## Screening crystals of space group P6_3/mmc for a set minimum direct gap

We search 9 crystals of space group P6_3/mmc for a minimum direct gap of 0.74 eV, allowing 0.05 eV either way. One candidate at a time, the minimum direct gap is calculated with rev-vdW-DF2 in VASP 6.6.1.

Earlier calculations provide the volume per atom of every candidate, as listed here.

| candidate | volume per atom (Å³) |
|---|---|
| WTe2 | 25.5 |
| InSe | 30.1 |
| MoSe2 | 20.5 |
| SbF5 | 16.5 |
| PbSe | 36.0 |
| MoS2 | 17.8 |
| BiF5 | 17.8 |
| ScN | 13.4 |
| MoTe2 | 25.3 |

For crystals of space group P6_3/mmc, earlier results point to an opposite trend: a larger volume per atom mostly means a smaller minimum direct gap. That trend guides our choice.

1. First up is BiF5. Its minimum direct gap is 2.03 eV.
2. Too high. The next candidate should have a larger volume per atom, so we pick WTe2, with 25.5 Å³, and get 1.00 eV.
3. That is too high, so next we take a crystal with a larger volume per atom: InSe, whose volume per atom is 30.1 Å³. It gives 0.22 eV.

At this point the search has run out of candidates. Based on what we have computed and on the rule we followed, a crystal with a volume per atom between 25.5 Å³ and 30.1 Å³ is what we need, yet no untried candidate has one. Of everything computed in three runs, WTe2 came closest with 1.00 eV.